# Selecting among films that contain oxygen by electron affinity

Out of 9 films that contain oxygen, one with an electron affinity of 2.222 eV is wanted, within 0.100 eV. The electron affinity of each candidate is calculated separately, with r2SCAN+D3(BJ) in VASP 6.6.1. Structural relaxation was done in advance with PBEsol, and these calculations start from the relaxed structures.

The table below lists the band gap of every candidate, taken from earlier calculations.

```json
[
  {"candidate": "CdO(110)", "crystal structure": "zinc blende", "film": "10.7 Å", "band gap (eV)": 0.663},
  {"candidate": "Mg2ZnCdO4(001)", "crystal structure": "–", "film": "12 Å, Cd at the surface", "band gap (eV)": 0.759},
  {"candidate": "La2Zn2BiSbO2(100)", "crystal structure": "–", "film": "8 Å, Bi at the surface", "band gap (eV)": 0.456},
  {"candidate": "Bi2SO2(101)", "crystal structure": "I4/mmm", "film": "7.3 Å", "band gap (eV)": 2.405},
  {"candidate": "Mg2Si2SO5(100)", "crystal structure": "–", "film": "12 Å, S at the surface", "band gap (eV)": 3.076},
  {"candidate": "SnSiO4(010)", "crystal structure": "Cmmm", "film": "12.9 Å", "band gap (eV)": 2.034},
  {"candidate": "Sn3PbO8(010)", "crystal structure": "Cmmm", "film": "10.3 Å", "band gap (eV)": 0.503},
  {"candidate": "MgO(10-10)", "crystal structure": "wurtzite", "film": "14.3 Å", "band gap (eV)": 3.510},
  {"candidate": "Ba2SnO4(001)", "crystal structure": "I4/mmm", "film": "19.9 Å", "band gap (eV)": 3.082}
]
```

The selection is guided by a trend seen in earlier results for films that contain oxygen: a larger band gap mostly comes with a smaller electron affinity. We start with SnSiO4(010), which gives 5.555 eV. That is too high. A candidate with a larger band gap is needed, so MgO(10-10) (3.510 eV) comes next and gives 2.158 eV. This is the crystal the search was looking for.